# Locating the pressure at which ScBP2 (Amm2) attains a target lattice parameter a

At which pressure does the lattice parameter a of ScBP2 (Amm2) come to 16.93 Å, within 0.01 Å? This question is addressed by PET-OMAD-S calculations performed with UPET 0.3.1. No settings other than 0, 4, 8 and 12 GPa were included in the calculations.

A first run is performed at 0 GPa and gives 17.02 Å.

The present value is too high. Because pressure usually shortens the lattice parameters, the appropriate next setting is 4 GPa, and this yields 16.93 Å.

The result agrees with 16.93 Å to within the tolerance, so the search ends here, after two runs in total.